Calculations with SevenNet-0 in SevenNet 0.13.0 serve to find the biaxial strain in the (0001) plane that brings the volume per atom of Li2NbBiO6 (R-3) to 12.07 Å³, to within 0.02 Å³. Calculations are available only at 0, +0.75, +1.5 and +2.25 %, so the answer must be chosen from these settings.

In the first run, at +0.75 %, the value obtained is 11.86 Å³. Because stretching a crystal usually gives it more volume, a value that is too low calls for a move to +1.5 %. That setting gives 11.97 Å³. From a linear estimate based on the last two runs, the target should lie near +2.18 %. The run at +2.25 %, the nearest available setting, gives 12.07 Å³. The result is within the tolerance, which ends the search after three runs.

A complete list of the runs, in the order they were made, appears in the table below.

| strain (%) | volume per atom (Å³) |
|---|---|
| 0.75 | 11.86 |
| 1.5 | 11.97 |
| 2.25 | 12.07 |